We want to find the biaxial strain in the (0001) plane that brings the mean nearest-neighbour distance of GaSe (P-6m2) to 2.478 Å, give or take 0.001 Å, using PBE+D3(BJ) in GPAW. Runs can be done at 0, +1.2, +2.4 and +3.6 %, but not at any setting in between or beyond.

The search begins at +2.4 %, with a result of 2.481 Å.

So far the value is too high. Since stretching a crystal usually moves its atoms apart, the next setting to try is 0 %, which gives 2.467 Å.

Since the results at 0 % and +2.4 % bracket the target, we try +1.2 %, which lies between them, and get 2.474 Å.

No setting hits the target. The target of 2.478 Å lies between the results for +1.2 % and +2.4 %, which are neighbouring settings, but neither is close enough. The nearest is +2.4 % with 2.481 Å. A straight line between the two results reaches the target at about +1.9 %.

For reference, here are all the runs in the order they were carried out.

```json
[
  {"strain (%)": 2.4, "mean nearest-neighbour distance (Å)": 2.481},
  {"strain (%)": 0, "mean nearest-neighbour distance (Å)": 2.467},
  {"strain (%)": 1.2, "mean nearest-neighbour distance (Å)": 2.474}
]
```